We search 10 crystals that contain gallium for a bulk modulus of 137.0 GPa, within 4.0 GPa, calculating one candidate after another with MACE-MPA-0 as implemented in MACE. Earlier calculations give the volume per atom of each candidate, as listed below.

| candidate | structure | volume per atom (Å³) |
|---|---|---|
| NbGaGeC | P3m1 | 17.00 |
| YSc2Ga4InN8 | I-4m2 | 13.79 |
| LuGaGe | Imma | 19.68 |
| AlGa7Sb2P6 | Pm | 23.03 |
| Ga8Sb3As3P2 | P3m1 | 25.26 |
| GaInP2 | P3m1 | 23.85 |
| Ga3B2SbAs3N3 | P31m | 15.38 |
| GaPO4 | I-4 | 16.02 |
| Sc2GaN3 | P-3m1 | 10.86 |
| GaIn2Sb3 | Cm | 33.90 |

Among crystals that contain gallium, earlier results indicate that the volume per atom and the bulk modulus tend to move in opposite directions. This is used to guide the choice.

First up is LuGaGe, which gives 64.3 GPa.

That is too low, so we turn to a crystal with a smaller volume per atom: Sc2GaN3, whose volume per atom is 10.86 Å³. It gives 203.3 GPa.

The last two results, joined by a straight line, suggest a volume per atom of about 15.07 Å³. The closest remaining match is Ga3B2SbAs3N3, with 15.38 Å³, giving 71.4 GPa.

A linear estimate through the two most recent results gives a volume per atom of about 13.13 Å³. Of the candidates still available, YSc2Ga4InN8 lies nearest at 13.79 Å³, and its result is 111.1 GPa.

Taken together, the results and the rule behind the search suggest that the wanted crystal has a volume per atom somewhere between 10.86 Å³ and 13.79 Å³. Among the candidates not yet tried, there is none in that range, and so the search closes without a match. Of everything computed, YSc2Ga4InN8's 111.1 GPa came nearest.